# Searching crystals of three elements for a given Debye temperature

Among 13 crystals of three elements, I searched for a Debye temperature of 155.2 K within 10.0 K, running MACE-MPA-0 in MACE for one candidate at a time. Known beforehand for each candidate is its mean atomic mass:

| candidate | structure | mean atomic mass (u) |
|---|---|---|
| NiIr2Ru | P3m1 | 136.05 |
| Cd2MoC2 | Imm2 | 68.96 |
| CoNi2Cu | R3m | 59.97 |
| HfNiSi2 | P4/mmm | 73.34 |
| TaCo2Mo | Cmmm | 98.69 |
| Ti2Co3Ag | R-3m | 63.40 |
| La2Cd3Pt3 | Amm2 | 150.04 |
| Sr2MgPd2 | C2/c | 82.48 |
| Ru4Si3C | R3 | 62.57 |
| In4As3P | I-42m | 89.38 |
| ScFeO3 | R32 | 29.76 |
| Fe4PdRu | Cmmm | 71.81 |
| NiRh2Ru | P3m1 | 91.40 |

The choice is guided by earlier results for crystals of three elements, where a higher mean atomic mass mostly came with a lower Debye temperature.

The first run, for Cd2MoC2, gives 232.0 K. Above target, so the next candidate has a higher mean atomic mass: In4As3P at 89.38 u. It gives 229.8 K. Too high. Moving to a higher mean atomic mass, I ran TaCo2Mo (mean atomic mass 98.69 u) and got 356.1 K. For TaCo2Mo the value moved away from the target. The tendency with mean atomic mass does not hold here. Since the value is too high, a higher mean atomic mass is needed. La2Cd3Pt3, with 150.04 u, gives 155.6 K. That is close enough to 155.2 K to be within the tolerance, so this crystal is the one sought.